Using PBEsol in VASP, I vary the pressure until the basal-plane Drude plasma energy of Ru (hcp) is 8.65 eV to within 0.01 eV. My runs have to be done at one of 0, 2.5, 5 and 10 GPa.

Run 1 at 0 GPa: 8.54 eV. My starting point was already at the end of the range, and the result there was too low. That leaves only one direction to go, so the next run was 5 GPa, which gave 8.66 eV. Good enough: the result is within tolerance, and I made two runs in total.